# Finding the biaxial strain in the (0001) plane at which K2TeO3 (P-3) attains a chosen minimum direct gap

I sought the biaxial strain in the (0001) plane at which the minimum direct gap of K2TeO3 (P-3) reaches 3.64 eV within 0.01 eV, using PBEsol calculations in VASP. Calculations can be carried out only at the following settings: -4.5, -3, -1.5 and 0 %.

I started the search at 0 %, which gave 3.69 eV. Starting from an extreme setting gave a value that was too high. With every remaining setting on one side, -3 % was tried next, and the result was 3.63 eV.

The result agrees with the target within the tolerance, and the search was complete after two runs. Interpolating between the runs, exactly 3.64 eV would be reached at about -2.50 %.